I ran r2SCAN in Quantum ESPRESSO 7.5 to find the strain along [111] under uniaxial stress at which MgO (rock salt) reaches a band gap of 5.326 eV. The tolerance was 0.020 eV. The structures were not relaxed with the method used here. That step was done with PBEsol. Any run would have to use one of 0, +1, +2 and +3 %.

At 0 %, the first result is 5.548 eV. My first run sat at the very end of the available settings. Its value came out too high. So the search can only move in one direction. I ran +2 % next. The result is 5.337 eV. This is close enough to 5.326 eV. The search ends after two runs.